### Finding the pressure that gives GaAlP2 (P3m1) the wanted minimum direct gap

We look for the pressure at which GaAlP2 (P3m1) has a minimum direct gap of 2.348 eV, within 0.006 eV, and run HSE06@PBE calculations in GPAW 26.7.0 to find it. The crystal structures used here are relaxed beforehand with PBE. We can run the calculations only at 0, 0.5, 1, 1.5 and 2 GPa.

At 0 GPa, the first calculation yields 2.317 eV. Our first run sits at an extreme setting, and its value comes out too low. Only settings on one side remain, so we try 0.5 GPa next, which gives 2.347 eV. This lies within the tolerance, so the search stops here after two runs.